The task is to find the strain along [100] under uniaxial stress that brings the maximum atomic spin moment of MnPtTe2 (Pmma) to 4.159 μB, within 0.006 μB. Calculations with HSE06 in the unnamed plane-wave code answer it. We relax the crystal structures with PBEsol before these calculations. At present the workflow accepts just the settings -1, 0, +1 and +2 %.

We begin with a run at 0 %, which gives 4.031 μB.

Too low so far. To learn which way to go, we add a run at −1 %, which gives 3.981 μB.

Drawing a straight line through the last two results, we expect the target at about +2.6 %. The closest setting we can use is +2 %, which gives 4.178 μB.

Since the target falls between the values at 0 % and +2 %, the next run is at +1 %. It yields 4.148 μB.

No setting meets the tolerance. The neighbouring settings +1 % and +2 % bracket 4.159 μB, and +1 % comes closest with 4.148 μB. Interpolating linearly between them puts the target at about +1.4 %.